Objective: find the pressure at which the lattice parameter a of AlSb (zinc blende) reaches 6.0727 Å, within 0.0080 Å. Method: PET-OMat-S calculations in UPET 0.3.1. Only the settings 0, 1.5, 3 and 4.5 GPa can be run.

Starting at 0 GPa, the calculation gives 6.2301 Å. Value so far: too high. Known behaviour: pressure usually shortens the lattice parameters. Next setting: 1.5 GPa, result 6.1707 Å. By a linear estimate, the target lies at about 4.0 GPa. Running at the nearest available setting, 4.5 GPa, gives 6.0720 Å. This is within tolerance of the target, and the search ends.